The target is a minimum optical phonon frequency of 66 cm⁻¹ for H4C8N (P-1), with a tolerance of 2 cm⁻¹. We vary the pressure and compute each setting with PET-OMat-S+D3(BJ) in UPET. The setup permits runs at 0, 1, 2 and 3 GPa. No intermediate or further settings enter the calculation.

Starting at 0 GPa, we find 58 cm⁻¹. With the first setting at the edge of the range and its value too low, the search has only one direction to go. It proceeds to 2 GPa, which gives 81 cm⁻¹. A linear estimate from the last two runs places the target near 0.7 GPa. We run at 1 GPa, the closest setting available, and obtain 67 cm⁻¹. The result meets the target of 66 cm⁻¹ within the tolerance, so the search stops here.